Finding the biaxial strain in the (001) plane that gives BeO (P4_2/mnm) a chosen minimum direct gap

The aim here is to find the biaxial strain in the (001) plane that gives BeO (P4_2/mnm) a minimum direct gap of 7.239 eV within 0.030 eV. All calculations were done with PBE in the unnamed code. Only -2, -1, 0, +1 and +2 % can be used as settings.

Starting at 0 %, I obtain 7.113 eV.

This is below the target, and a single run does not show which way to go, so I made a second run at -2 %. It gives 7.345 eV.

A straight line through the last two runs reaches the target at about -1.1 %. The nearest available setting is -1 %, which gives 7.241 eV.

This is within the tolerance of the target, so I stopped the search here.